**Adjusting biaxial strain in the (0001) plane to reach a chosen minimum direct gap for Ga3InSe3S (P3m1)**

For Ga3InSe3S (P3m1), at which biaxial strain in the (0001) plane does the minimum direct gap come to 0.93 eV within 0.06 eV? This is settled by HSE06@PBE calculations in GPAW. The crystal structures had been relaxed beforehand with PBE+D3(BJ). For reference, the available settings are -2.4, -1.2, 0, +1.2 and +2.4 %, and no others.

Starting at +1.2 %, the result is 1.23 eV. Too high so far. A second run at -1.2 % is needed to see which way to move. Result: 1.79 eV. On a straight line through the last two results, the target would lie at about +2.5 %. The nearest setting to hand is +2.4 %. It gives 0.95 eV. This meets the target of 0.93 eV to within the tolerance, and the search ends.

All runs so far, in the order they were made:

```
strain (%)	minimum direct gap (eV)
1.2	1.23
-1.2	1.79
2.4	0.95
```